Reaching a target band gap in GaBN2 (R3m) by varying the share of Ga replaced by Al

We want the share of Ga replaced by Al at which GaBN2 (R3m) has a band gap of 3.01 eV. A deviation of up to 0.01 eV is acceptable. The calculations use PBEsol in VASP. Runs are available only at 0, 33.3, 66.7 and 100 %.

We begin at 66.7 %. The result is 2.97 eV. Too low so far. We cannot yet tell which way to move. The second run, at 100 %, yields 3.01 eV. The result is close enough to 3.01 eV. The search is complete after two runs.